Which of the crystals that contain gallium has the wanted formation energy

Question: which of the 14 crystals that contain gallium reaches a formation energy of -0.840 eV/atom, within 0.040 eV/atom? It is answered by calculating one candidate at a time with PET-MAD-S 1.6 in UPET 0.3.1. Given data: the volume per atom of every candidate, taken from earlier calculations.

```
candidate    structure  volume per atom (Å³)
Ga2Mo         P6_3/mmc                  16.5
Al2GaIn2As5         C2                  24.9
AlGaIn2N4         Pmm2                  12.5
Ga2In3As5          R3m                  26.2
YSc2Ga3N6         P3m1                  10.8
Sc3AlGa3N7          Cm                  10.1
Ga2AsP             R3m                  21.5
Sc6GaBiC2       P4/mmm                  18.3
ScGaSb2           R-3m                  24.9
GaIn4As3N2         R3m                  21.7
ScGaIn4N6           Cm                  14.6
Al5GaP6           P31m                  20.5
Y3GaN4           P-43m                  16.4
Al8GaInSb10         Cm                  30.0
```

Since earlier results for crystals that contain gallium mostly pair a larger volume per atom with a higher formation energy, this trend directs the search.

First comes Al5GaP6. Its formation energy is -0.694 eV/atom.

Too high. Next is Sc6GaBiC2, chosen for its smaller volume per atom of 18.3 Å³, and it gives -0.851 eV/atom.

This is the crystal that was looked for, so the search ends here.